Which of 15 crystals of three elements has a band gap of 3.65 eV, within 0.10 eV? To find out, the band gap is calculated with r2SCAN in GPAW 26.7.0 for one candidate at a time. The crystal structures used here had been relaxed beforehand with PBEsol. For every candidate we already know the mean atomic mass, as given in the following table.

| candidate | structure | mean atomic mass (u) |
|---|---|---|
| Ta2AsP | Imm2 | 117 |
| MgTa2O6 | Cmmm | 54 |
| Sc5AlN6 | Cm | 28 |
| RbYS2 | R-3m | 60 |
| TiGeO4 | I-4m2 | 31 |
| ZrHfC2 | P4/mmm | 73 |
| ScHF2 | P4/mmm | 21 |
| LiVTe2 | R-3m | 78 |
| In2HgSe4 | I-4 | 107 |
| Ga2CdS4 | I-4 | 54 |
| Co2NiSi6 | P-3m1 | 38 |
| HfPtSi | Pnma | 134 |
| AlGaBi2 | P3m1 | 129 |
| AgSbTe2 | R-3m | 121 |
| GaInO3 | R3c | 47 |

We know from earlier results that, within crystals of three elements, a higher mean atomic mass usually comes with a smaller band gap, and we let this guide the choice.

For ZrHfC2, the first candidate, the calculation yields 0.00 eV. This is too low, so the next candidate should have a lower mean atomic mass. We take ScHF2, with a mean atomic mass of 21 u, and obtain 3.63 eV. Since the result falls within the tolerance, the search ends with this crystal.